For Ta2NbSi6 (C222), the aim is a density of 8.23 g/cm³, within 0.04 g/cm³, and the biaxial strain in the (001) plane needed for it is sought through calculations with PBEsol in Quantum ESPRESSO 7.5. Runs could be performed at -3, -1.5, 0, +1.5 and +3 % and at no other settings.

To begin with, a run at 0 % gives 8.04 g/cm³. Here the value was too low, and stretching a crystal usually lowers its density. The next setting chosen on that basis was -3 %, giving 8.43 g/cm³.

The last two runs, joined by a straight line, point to about -1.5 %. The closest available setting, -1.5 %, gives 8.24 g/cm³. The result falls within the tolerance, which concluded the search.